I am searching for the thickness of a hydrogen-capped film with (311) faces that brings the band gap of Si (diamond) to 1.94 eV, within 0.05 eV. Each run is an N12 calculation in VASP. The settings open to me are 6.6, 9.8, 13.1 and 16.4 Å, and nothing else.

The first run, at 9.8 Å, gives 1.42 eV.

Too low. With a single point I cannot tell the direction, so I tried 6.6 Å as well and got 1.92 eV.

Close enough to 1.94 eV. Search done.